## The strain along [001] under uniaxial stress at which Si3Ge3Sn4 (Imm2) reaches a set volume per atom

This section looks for the strain along [001] under uniaxial stress that gives Si3Ge3Sn4 (Imm2) a volume per atom of 26.86 Å³, within 0.01 Å³. All runs use GFN1-xTB in tblite 0.8.0. Calculations are available only at -1.5, -0.75, 0, +0.75 and +1.5 %.

The first run is at 0 %. It gives 26.76 Å³. A result that is too low calls for a change of setting. The change is chosen because stretching a crystal usually gives it more volume. +1.5 % is taken next. It yields 26.86 Å³. This is within the tolerance. The search ends here.